Calculations with PET-OMAD-S in UPET 0.3.1 determine the strain along [0001] under uniaxial stress at which AuSn (NiAs type) has a volume per atom of 22.598 Å³, to within 0.010 Å³. Runs are available only at -1.5, -0.75, 0, +0.75 and +1.5 %.

The first run, at +0.75 %, gives 22.546 Å³.

Current result: too low. Because stretching a crystal usually gives it more volume, the search moves to +1.5 %. Result: 22.593 Å³.

The target was 22.598 Å³. This result is within tolerance, and the search stops here.